We look among 8 crystals of space group R3m for one whose mean nearest-neighbour distance is 2.089 Å, to within 0.030 Å. Each candidate is calculated separately with MACE-MPA-0 in MACE. The table lists the known mean atomic mass of each candidate.

| candidate | mean atomic mass (u) |
|---|---|
| Al2Ga3As2N3 | 45 |
| Tl3SbS3 | 119 |
| CdCu3SiSnO8 | 41 |
| MgAlGa3CdS8 | 45 |
| Al7GaAg4 | 58 |
| Si3C | 24 |
| GaCuO2 | 41 |
| GaAg3Au3Sb | 138 |

In earlier results for crystals of space group R3m, mean atomic mass and mean nearest-neighbour distance mostly rise together: a higher mean atomic mass, a larger mean nearest-neighbour distance. That tells us where to look.

The first run, for Al7GaAg4, gives 2.647 Å.

Above target. Next is Si3C, with a lower mean atomic mass of 24 u. Result: 2.024 Å.

The result is below the target, so we move to a higher mean atomic mass. GaCuO2 has 41 u and gives 1.916 Å.

The result for GaCuO2 moved away from the target, against the rule of thumb. So the mean atomic mass is not all that counts. The search goes on. Since that is too low, we pick a crystal with a higher mean atomic mass, namely Al2Ga3As2N3 at 45 u. It gives 2.084 Å.

That matches the target of 2.089 Å, so this crystal is the one, found after four runs.